Among 9 crystals of space group Fmmm, one with a volume per atom of 25.37 Å³, within 0.40 Å³, was sought. Candidates were calculated one after another with LDA, using VASP. The candidates are listed below with their known mean atomic mass.

```
candidate  mean atomic mass (u)
HBr                       40.46
Li5Pb3                    82.04
Si                        28.09
B                         10.81
Nb2Ru                     95.63
I                        126.90
H                          1.01
Hg                       200.59
Sn                       118.71
```

The search was guided by a trend seen earlier for crystals of space group Fmmm: where the mean atomic mass was higher, the volume per atom was mostly larger as well.

First, Li5Pb3 was taken, giving a volume per atom of 20.42 Å³. Too low. The search moved to a higher mean atomic mass and chose Sn, at 118.71 u, which gave 25.49 Å³. This crystal matched the target of 25.37 Å³, and the search was ended after two runs.